# Screening crystals that contain beryllium for a chosen Young's modulus

The task: among 11 crystals that contain beryllium, find one with a Young's modulus of 44 GPa, give or take 3 GPa. Each candidate is calculated separately with SevenNet-0, using SevenNet.

The table below lists the volume per atom of each candidate, known from earlier calculations.

```
candidate           volume per atom (Å³)
Be7HgTe2S6 (P3m1)                  17.74
BeWO4 (F-43m)                      20.71
BeFeNi2 (P4/mmm)                   10.23
ZnBeS2 (R-3m)                      14.41
ZnBe3SO3 (Pm)                      10.14
Be4CdCu (F-43m)                    10.48
BeNiPt2 (P4/mmm)                   12.78
ZnBeS2 (I-42d)                     17.12
Be2SiGeAs2P2 (P1)                  18.41
BeTe (zinc blende)                 22.75
ZnBeS2 (P3m1)                      17.37
```

This trend holds for crystals that contain beryllium in earlier results: a larger volume per atom mostly comes with a lower Young's modulus. It helps us decide which candidate to try.

We start with BeWO4, which gives 68 GPa. That's above the target. Next is BeTe, whose volume per atom is larger at 22.75 Å³, and it gives 45 GPa. That matches the target of 44 GPa, so the search ends with this crystal.